Calculations with PBE in GPAW are used to find the thickness of a film with (110) faces at which the minimum direct gap of InAs (zinc blende) equals 0.782 eV to within 0.020 eV. The search is confined to 4.4, 6.5, 8.7 and 10.9 Å, since runs are possible at these settings only.

At 6.5 Å, the first calculation yields 0.839 eV. The value exceeds the target. To establish which way to go, a run at 8.7 Å follows. It gives 0.793 eV. The search ends here, since the result is close enough to the target. Total: two runs.